I searched 13 crystals of space group Pmn2_1 for one with a transverse speed of sound of 3.33 km/s, allowing 0.06 km/s either way. The transverse speed of sound of each candidate came from a separate PET-OMat-S calculation in UPET 0.3.1. The table below gives the mean atomic mass of each candidate, which was known in advance.

\begin{tabular}{lr}
\hline
candidate & mean atomic mass (u) \\
\hline
TiWO5 & 44.5 \\
GaAlSb2 & 85.1 \\
In2SbAs & 106.6 \\
ZrIrSi2 & 84.9 \\
HfVO4 & 48.9 \\
Ti2NiPtSi2 & 67.6 \\
HfTiN & 80.1 \\
TiNbO4 & 34.1 \\
NiRuSi2 & 54.0 \\
Li2AlGaO4 & 21.8 \\
Mg2Cu2SnSb & 69.4 \\
ScTaGa2 & 91.3 \\
Ti2CoNiGe2 & 59.8 \\
\hline
\end{tabular}

The choice is guided by earlier results for crystals of space group Pmn2_1: in those, a higher mean atomic mass mostly came with a lower transverse speed of sound.

The search begins with HfVO4. Its transverse speed of sound is 2.76 km/s.

The result is below the target. I therefore moved to a crystal with a lower mean atomic mass, namely Li2AlGaO4 (21.8 u), which gives 3.95 km/s.

Drawing a straight line through the last two points, the target should lie near a mean atomic mass of 35.9 u. The closest remaining candidate is TiNbO4 at 34.1 u, which gives 4.38 km/s.

The result for TiNbO4 moved away from the target, against the rule of thumb, so the mean atomic mass is not all that counts. The search goes on. Since the result is too high, a higher mean atomic mass is required. The candidate TiWO5 (44.5 u) gives 3.30 km/s.

This is close enough to the target of 3.33 km/s, so the search ends here, after four runs.